Which of 14 crystals that contain hafnium has a density of 10.24 g/cm³, within 0.20 g/cm³? Density is calculated one candidate at a time with PET-OMat-S in UPET.

Mean atomic mass is known for all candidates and listed here:

```
candidate          mean atomic mass (u)
HfIn (Pnma)                       146.7
HfMnSi2 (Pmn2_1)                   72.4
Hf4Ni7Ge6 (Im-3m)                  91.8
ZrHf3O8 (P-4m2)                    62.9
HfVCo2 (P4/mmm)                    86.8
HfAu (CsCl type)                  187.7
HfWSi4 (Amm2)                      79.1
Zr5HfN6 (C2/m)                     59.9
Hf6BiSb (P-6m2)                   175.2
HfTaSiC (R3m)                      99.9
HfTiNbN3 (I4mm)                    60.2
HfNbSi2C4 (P3m1)                   47.0
Hf5CN4 (I4/mmm)                    96.0
Hf5Co4Ni (P4/mmm)                 118.7
```

The choice is guided by earlier results for crystals that contain hafnium: where the mean atomic mass is higher, the density is mostly higher.

First candidate: HfTaSiC, density 11.19 g/cm³. The result is too high, so HfWSi4 follows, its mean atomic mass lower at 79.1 u. Result 8.64 g/cm³. The last two results, joined by a straight line, reach the target at a mean atomic mass of approximately 92.2 u. The next candidate is therefore Hf4Ni7Ge6 (91.8 u), giving 10.53 g/cm³. Linear estimate from the last two results: mean atomic mass about 89.9 u. Closest remaining is HfVCo2, at 86.8 u, giving 10.25 g/cm³. This is the crystal sought, found after four runs.